Which of 12 films with (100) faces that contain oxygen has an electron affinity of 2.20 eV, within 0.10 eV? To find out, we calculate the electron affinity with PBE in SIESTA, one candidate at a time. Previous calculations provide a starting point: the band gap of each candidate, shown here.

\begin{tabular}{lrrr}
\hline
candidate & crystal structure & film & band gap (eV) \\
\hline
ZnSnO3(100) & C2/m & 12.6 Å & 0.450 \\
NbSi2BiO8(100) & I-4m2 & 3.4 Å & 1.206 \\
Zr3Ti2O10(100) & – & 9 Å, Ti at the surface & 1.626 \\
ScAlO3(100) & C2/m & 12.5 Å & 4.140 \\
SrTiO3(100) & I4/mcm & 5.6 Å & 3.058 \\
LaNbSi2O8(100) & I-4m2 & 10.3 Å & 2.336 \\
KClO3(100) & Pnma & 6.9 Å & 5.337 \\
MgZnO2(100) & Ama2 & 4.9 Å & 1.971 \\
GeO2(100) & P4\_12\_12 & 5.0 Å & 3.229 \\
LiMnAsO4(100) & I-4 & 5.0 Å & 1.039 \\
KLaPdO3(100) & C2/m & 6.5 Å & 0.353 \\
ScGaO3(100) & C2/m & 12.7 Å & 3.401 \\
\hline
\end{tabular}

For films with (100) faces that contain oxygen, earlier results show that band gap and electron affinity tend to move in opposite directions: a larger band gap mostly means a smaller electron affinity. We use this to pick the next candidate.

First up is LaNbSi2O8(100), and its electron affinity is 4.52 eV.

The value lies above the target. A crystal with a larger band gap should help, so KClO3(100) (5.337 eV) is next, giving 1.15 eV.

A linear estimate from the last two results points to a band gap near 4.402 eV. Of those still untested, ScAlO3(100) is closest at 4.140 eV, and it comes out at 2.26 eV.

That settles it: this crystal is the one we were after.